Identification of a crystal with a target formation energy among crystals that contain bismuth

Among 10 crystals that contain bismuth, one is to be found whose formation energy equals −2.528 eV/atom within a tolerance of 0.080 eV/atom. The candidates are calculated one after another, with MACE-MPA-0 in MACE.

Earlier calculations provide the volume per atom for every candidate, as given in the following table.

```
candidate            structure  volume per atom (Å³)
Al2Ga3Bi2As3               R3m                 27.60
DyBi                 CsCl type                 29.51
ScInBi2O6                  R-3                 14.95
Cs2AuBiI6               P4/mmm                 47.24
BiSbO3                     R-3                 16.95
KTi2BiO6                P4/mmm                 12.13
LuYBiAs                    R3m                 27.22
NaTi2BiO6                 P4mm                 13.56
KBiO3         cubic perovskite                 15.99
NaZr2BiO6                 C2/m                 17.80
```

Earlier results for crystals that contain bismuth show that those with a larger volume per atom mostly have a higher formation energy. This is used to guide the choice of the next candidate.

1. The search is begun with KBiO3, for which −1.244 eV/atom is obtained.
2. As the result is too high, KTi2BiO6 is taken next, its volume per atom of 12.13 Å³ being smaller. The calculation gives −2.541 eV/atom.

This result is within the tolerance of the target, so the search among the crystals is complete.